Calculations with r2SCAN in VASP 6.6.1 are used to find which of 10 crystals of space group I4/mmm reaches a volume per atom of 13.892 Å³, within 0.300 Å³. We go through the candidates one by one.

We start from what is known. The following table lists the mean atomic mass of each candidate.

```
candidate   mean atomic mass (u)
Al2Cd                      55.46
Al2Pt                      83.01
Sc2NiO4                    30.37
LiCu3                      49.39
Ta2MoSi6                   69.60
Hf4CN2                    107.71
CaZn2O3                    36.47
MgPb2TeSe2                120.71
Cu2AgPt                   107.51
ZrHf4C5                    86.52
```

For crystals of space group I4/mmm, earlier results suggest a pattern. Where the mean atomic mass is higher, the volume per atom is mostly larger as well. We let this guide the search.

The first candidate is Al2Pt, which gives 14.964 Å³. We are above the target, so the next crystal should have a lower mean atomic mass. Ta2MoSi6 fits, with 69.60 u, and gives 14.131 Å³. This crystal meets the target of 13.892 Å³. The search took two runs.